Selection among films that contain aluminium by electron affinity

To find a crystal with an electron affinity of 3.115 eV (tolerance 0.040 eV) among 12 films that contain aluminium, we calculated candidates individually with HSE06@PBE in GPAW 26.7.0. Prior to these calculations, all structures were relaxed with PBE. Values of the band gap from earlier calculations are available for all candidates and are collected in the table below.

```json
[
  {"candidate": "Al5As2P3(100)", "crystal structure": "Imm2", "film": "7.9 Å", "band gap (eV)": 2.061},
  {"candidate": "Al2GaIn2P5(010)", "crystal structure": "Cm", "film": "6.0 Å", "band gap (eV)": 1.327},
  {"candidate": "AlGaInAs3(010)", "crystal structure": "Imm2", "film": "10.4 Å", "band gap (eV)": 1.422},
  {"candidate": "Al4As3F3(010)", "crystal structure": "Cm", "film": "7.9 Å", "band gap (eV)": 2.635},
  {"candidate": "AlInO3(010)", "crystal structure": "Cc", "film": "12.3 Å", "band gap (eV)": 3.705},
  {"candidate": "AlGa2N3(010)", "crystal structure": "Imm2", "film": "9.5 Å", "band gap (eV)": 3.184},
  {"candidate": "Li3Al2GaO6(10-10)", "crystal structure": "P31m", "film": "4.6 Å", "band gap (eV)": 3.899},
  {"candidate": "Al4SbAsP2(010)", "crystal structure": "Cm", "film": "8.1 Å", "band gap (eV)": 1.772},
  {"candidate": "AlBPN(11-20)", "crystal structure": "P3m1", "film": "4.8 Å", "band gap (eV)": 2.322},
  {"candidate": "Ga3AlN4(010)", "crystal structure": "Cm", "film": "8.0 Å", "band gap (eV)": 3.052},
  {"candidate": "AlBiO3(11-20)", "crystal structure": "R3c", "film": "10.8 Å", "band gap (eV)": 3.558},
  {"candidate": "Al5GaN6(10-10)", "crystal structure": "P31m", "film": "4.7 Å", "band gap (eV)": 3.109}
]
```

Guided by earlier results for films that contain aluminium, candidates were chosen on the basis that a larger band gap mostly goes with a smaller electron affinity among them.

For Al4As3F3(010), the first candidate, the calculated electron affinity is 3.496 eV.

Next, AlBiO3(11-20) was chosen for its larger band gap of 3.558 eV, since the previous value was too high. It yields 3.124 eV.

Accordingly, this is the crystal being sought, found after two runs.